Search over pressure for a wanted minimum direct gap of SnSeS (P3m1)

The question was at which pressure the minimum direct gap of SnSeS (P3m1) reaches 0.898 eV, within 0.005 eV. It was answered by calculations with LDA in Elk. Structural relaxation had been carried out beforehand with PBE+D3(BJ). The answer has to be looked for among 0, 0.5, 1 and 1.5 GPa, since runs are possible at these settings only.

A value of 1.005 eV was obtained from the first run, at 0 GPa. Since the first run already used an extreme setting and its value came out too high, the search could only continue in one direction. The next run was made at 1 GPa, which gave 0.923 eV. A straight line through the last two results gives about 1.30 GPa for the target. The nearest available setting is 1.5 GPa, which gave 0.898 eV. The target of 0.898 eV is met within the tolerance, so no further runs were needed.